Calculations with PBE in VASP 6.6.1 determine the pressure at which the density of NaAg2SbS4 (I-42m) comes to 4.28 g/cm³, within 0.05 g/cm³. Runs are available only at 0, 2, 4 and 6 GPa.

A first calculation at 0 GPa yields 3.90 g/cm³. So far the value was too low. The next setting, 2 GPa, lies on the side indicated by the fact that pressure raises the density. Its result was 4.10 g/cm³. A linear estimate points to roughly 3.8 GPa, so the next run is at the nearest setting, 4 GPa. It gives 4.28 g/cm³. The value is close enough to the target, so no further run is needed. The search took three runs.